At which biaxial strain in the (001) plane does the density of YSc4In3N8 (Pm) reach 6.287 g/cm³, within 0.020 g/cm³? We answer this with PET-MAD-S 1.6 calculations in UPET. Calculations exist for -1.6, -0.8, 0, +0.8 and +1.6 % and for no other settings.

We start at +1.6 %. The result is 6.030 g/cm³. The current value is too low, and stretching a crystal usually lowers its density. We therefore try 0 % and get 6.177 g/cm³. The last step went the right way but not far enough. The next run, at -1.6 %, gives 6.329 g/cm³. The linear estimate is about -1.16 %. We use -0.8 %, the nearest setting, and obtain 6.252 g/cm³. The search ends without a match. The target of 6.287 g/cm³ falls between the results for -1.6 % and -0.8 %, but both miss the tolerance. -0.8 % comes closest, at 6.252 g/cm³. Linear interpolation gives about -1.16 % for the target.

The runs appear below in the order in which they were done.

```
strain (%)  density (g/cm³)
1.6                   6.030
0                     6.177
-1.6                  6.329
-0.8                  6.252
```